Searching crystals of space group Fm-3m for a target density of states near the Fermi level

Here, 9 crystals of space group Fm-3m are candidates. One of them should have a density of states near the Fermi level of 0.451 states/eV per atom, within 0.030 states/eV per atom. The candidates are calculated one by one with SCAN, using VASP. The volume per atom of each candidate is known from earlier calculations. The values are listed below.

```
candidate  volume per atom (Å³)
Ba2TiNbO6                  13.4
Li3La                      26.5
Ca6SiSnN2                  22.6
BaWF6                      23.4
CsLaTa2O6                  13.5
KLaTa2O6                   12.9
Ba2ZrNbO6                  14.4
Ag3Sn                      18.7
Li3Cd                      17.8
```

Earlier results for crystals of space group Fm-3m show that those with a larger volume per atom mostly have a higher density of states near the Fermi level. This is used to guide the choice.

First, BaWF6 is calculated. The result is 1.803 states/eV per atom. Too high a value is found. Next comes KLaTa2O6, whose volume per atom is smaller, at 12.9 Å³. The result is 0.282 states/eV per atom. A straight line through the last two results puts the target at a volume per atom of about 14.1 Å³. Of the crystals left, Ba2ZrNbO6 comes nearest, with 14.4 Å³. It gives 0.228 states/eV per atom. For Ba2ZrNbO6, the value moved the wrong way. The volume per atom is therefore not the only factor. The search goes on. We need a higher result, so we take Li3Cd, with a larger volume per atom of 17.8 Å³. The calculation gives 0.431 states/eV per atom. This crystal is accordingly the one looked for, and no further crystals are examined.